**Tuning the in-plane stress of AlFe3 (Fm-3m) by biaxial strain in the (111) plane**

The aim of this series is to determine at which biaxial strain in the (111) plane the in-plane stress of AlFe3 (Fm-3m) reaches 3.7 GPa, within 0.9 GPa. Calculations with PBEsol in VASP are used to answer this. Calculations can be carried out only at the following settings: -2, -1, +1 and +2 %.

The initial run was made at +2 % and produced 8.2 GPa.
It is established that more stretching needs more tensile stress. Given that the value so far is too high, the next setting to examine is -1 %, and its result is -4.5 GPa.
A linear estimate from the last two results places the target at about +0.9 %. The run was made at +1 %, the closest setting available, and yielded 4.3 GPa.
The search is therefore complete, having required three runs in total.